Finding the pressure that sets the density of Sc2TaNbSe6 (R3)

This search finds the pressure for which the density of Sc2TaNbSe6 (R3) equals 6.564 g/cm³ within 0.010 g/cm³. Calculations: PET-OMAD-S, UPET. We can only run the calculations at 0, 0.5, 1 and 2 GPa.

We start at 0 GPa. The result is 6.454 g/cm³. The value so far is too low. Since pressure raises the density, the next setting is 0.5 GPa. It gives 6.506 g/cm³.

The linear estimate is about 1.06 GPa. We use 1 GPa, the nearest setting, and obtain 6.558 g/cm³. This is within the tolerance, so the search ends.

The following table gives every run in sequence.

```
pressure (GPa)  density (g/cm³)
0                         6.454
0.5                       6.506
1                         6.558
```